**Finding the share of Ti replaced by Zr at which TiSe2 (single layer) reaches a target maximum zone-centre vibration frequency**

The question is at which share of Ti replaced by Zr the maximum zone-centre vibration frequency of TiSe2 (single layer) reaches 272.9 cm⁻¹, within 3.0 cm⁻¹. We answer it with PET-MAD-S 1.6 calculations in UPET 0.3.1. The settings we can actually compute are 0, 33.3, 66.7 and 100 %, and no others.

The first run, at 33.3 %, gives 296.4 cm⁻¹. That is too high. One run does not tell us which way to go, so we try 100 % next and get 253.9 cm⁻¹. A linear estimate through the last two runs points to about 70 %. We run the nearest setting, 66.7 %, and obtain 273.2 cm⁻¹. That is inside the tolerance. No further runs are needed.

The table below lists every run described above, in the order they were made.

\begin{tabular}{lr}
\hline
share replaced (\%) & max. vibration at Γ (cm⁻¹) \\
\hline
33.3 & 296.4 \\
100 & 253.9 \\
66.7 & 273.2 \\
\hline
\end{tabular}